The task is to find the biaxial strain in the (0001) plane that brings the volume per atom of ScZnAlO4 (R3m) to 10.93 Å³. A deviation of up to 0.02 Å³ is accepted. We use PET-OMat-S in UPET. The available settings are -1.5, -0.75, 0, +0.75 and +1.5 %. No others can be used.

A first run at 0 % gives 11.14 Å³. The current result is too high. Because stretching a crystal usually gives it more volume, the search turned to -0.75 %, which gave 11.04 Å³. By a linear estimate from the last two runs, the target lies near -1.57 %. The closest setting is -1.5 %. Its result is 10.94 Å³. This is within the tolerance, and the search ends.